Finding a suitable ionisation energy among films that contain silicon

We ask which of 13 films that contain silicon has an ionisation energy of 4.63 eV, within 0.10 eV. The ionisation energy is calculated with LDA in SIESTA 5.4.2, one candidate at a time. The structures used here had previously been relaxed with PBE. Each candidate's band gap is known from earlier calculations. These values are shown below.

```
candidate        crystal structure              film  band gap (eV)
SnSiO4(100)                P-42_1m             6.8 Å           1.75
FeSiO3(001)                   C2/c             5.0 Å           0.30
HfSiO4(110)               I4_1/amd             4.7 Å           3.75
ZrSiO4(001)                 I4_1/a             5.3 Å           3.92
SiGe(11-20)                   R-3m   6.0 Å, H-capped           1.37
MgSiN2(110)                  I-42d             6.5 Å           2.33
HfSiC2(11-20)               P6_3mc             6.6 Å           0.85
Si3Ge(010)                    Imm2   6.4 Å, H-capped           0.82
Al4SiO8(001)                  C2/m            14.8 Å           2.43
Si3Sn(11-20)                   R3m  12.2 Å, H-capped           0.83
Si2Ge5C3(11-20)                R3m             6.9 Å           0.17
Si3GeC2(100)                    C2            10.2 Å           0.20
CdSiO3(100)                   C2/m             6.7 Å           2.20
```

The choice of candidates is guided by earlier results for films that contain silicon, in which a larger band gap usually came with a higher ionisation energy.

The first candidate is Si3GeC2(100), and its ionisation energy comes out as 4.97 eV. As the value is too high, the next candidate should have a smaller band gap. For Si2Ge5C3(11-20), with 0.17 eV, the calculation gives 4.72 eV. That crystal meets the target within the tolerance, so the search concludes here, having taken two runs.